I searched for the biaxial strain in its plane at which the work function of TaPtS4 (single layer) comes to 5.361 eV, with a tolerance of 0.010 eV, running PBE in CP2K 2026.2. For this I'm restricted to runs at 0, +1.5, +3 and +4.5 %.

First I tried 0 %. That gives 5.079 eV. A run at one limit of the range gave a value that is too low. The search can only move inward from there. Next comes +3 %, with a result of 5.288 eV. A linear estimate from the last two runs gives roughly +4.0 %, so the next run was at +4.5 %, the closest I can do, with 5.365 eV. +4.5 % meets the target with 5.365 eV, so I stopped there after three runs.